At which share of N replaced by P does the lattice parameter b of HfTi3N4 (Pmmm) reach 4.289 Å, to within 0.020 Å? Calculations with PBEsol in VASP answer this. No setting other than 0, 6.25, 12.5 and 25 % can be run.

At 25 %, the first calculation gives 4.675 Å. The first run used the setting at one end of the range, and its value was too high. Only settings on one side remain, so 6.25 % is next. It gives 4.376 Å. On a linear estimate the target lies at about 0.8 %. The nearest setting that can be used is 0 %. It gives 4.297 Å. That is within the tolerance, so the search ends here.